Our goal here: a volume per atom of 9.436 Å³ for Mg7ZnO8 (P2/m), within 0.010 Å³, by choosing the right pressure. All runs are done with PBE+D3(BJ) in SIESTA. Calculations are limited to this set: 0, 1.5, 3 and 4.5 GPa.

The first run, at 0 GPa, gives 9.521 Å³. A value that is too high has to be corrected, and because pressure lowers the volume per atom, the correction means going to 1.5 GPa. That run gives 9.433 Å³. That is close enough to 9.436 Å³, and the search ends after two runs. Between the runs, an interpolation puts exactly 9.436 Å³ at roughly 1.45 GPa.